At what share of Ru replaced by Al does the Debye temperature of ScRu (CsCl type) reach 470.0 K, within 7.0 K? We answer this with PET-OMat-S calculations in UPET. Keep the available settings in mind. They are 0, 25, 50 and 75 %, and nothing in between.

First run: at 25 %, we get 394.7 K. This is below the target. One point alone shows no direction, so we add a run at 0 %. It gives 323.7 K.

Using a straight line through the last two runs, we expect the target near 52 %. The closest setting is 50 %, and it gives 411.4 K. From the last two runs, a linear estimate puts the target at about 83 %. We take 75 %, the closest available. It gives 472.2 K. This is close enough to the target of 470.0 K, and we stop after four runs.